The pressure at which BaO (rock salt) reaches a set mean nearest-neighbour distance

This section looks for the pressure that gives BaO (rock salt) a mean nearest-neighbour distance of 2.7171 Å, within 0.0020 Å. All runs use PBEsol in GPAW. Calculations are available only at 0, 1, 2 and 4 GPa.

The starting point is 0 GPa. There the value is 2.7592 Å. A result that is too high calls for a change of setting. The change is chosen because pressure usually brings the atoms closer together. 1 GPa is taken next. It yields 2.7477 Å.

A linear estimate from the last two runs puts the target near 3.7 GPa. The closest setting that can be used is 4 GPa. The run there gives 2.7168 Å. The target of 2.7171 Å is reached within the tolerance. The search ends after three runs.

For reference, the following table gives every run in the order in which it was made.

\begin{tabular}{lr}
\hline
pressure (GPa) & mean nearest-neighbour distance (Å) \\
\hline
0 & 2.7592 \\
1 & 2.7477 \\
4 & 2.7168 \\
\hline
\end{tabular}